For RbNaPb2Cl6 (P4/mmm), we look for the pressure that brings the effective electron mass to 0.605 mₑ, allowing a tolerance of 0.010 mₑ. Each run is a calculation with LDA in Quantum ESPRESSO 7.5. We should keep in mind that runs can only be made at the following settings: 0, 1.5, 3 and 6 GPa.

A first run at 6 GPa yields 0.362 mₑ. The first run used a setting at one end of the available range, and its value came out too low. Only settings on one side remain, so the next run uses 3 GPa. It gives 0.472 mₑ. Treating the last two runs as lying on a straight line, the target falls at about -0.6 GPa. At 0 GPa, the nearest available setting, we find 0.603 mₑ. This result is within the tolerance, so the search is finished.